Search among crystals of space group P3m1 for a given minimum direct gap

Target: a minimum direct gap of 0.512 eV ± 0.080 eV. Candidates: 10 crystals of space group P3m1. Method: LDA, Quantum ESPRESSO, one candidate per run. Before these calculations, all structures were relaxed with PBEsol.

For each candidate the mean atomic mass is known in advance. The table gives these values.

```
candidate   mean atomic mass (u)
Al2BN3                        18
ZnCd2SeS2                     72
GaBP2                         36
YScInN3                       48
Sc2AlGa3N6                    34
GeC5                          22
Al2BP3                        26
Al2BAs3                       48
Mg3HgSeS3                     56
Zn6BeHgS8                     54
```

The choice is guided by earlier results for crystals of space group P3m1: in most of them, a higher mean atomic mass is accompanied by a smaller minimum direct gap.

The first candidate is Al2BN3, and its minimum direct gap comes out at 4.001 eV. Too high. Moving to a higher mean atomic mass, the search takes ZnCd2SeS2, whose mean atomic mass is 72 u, and obtains 0.463 eV. The result matches the target of 0.512 eV, so this crystal is the one looked for, found after two runs.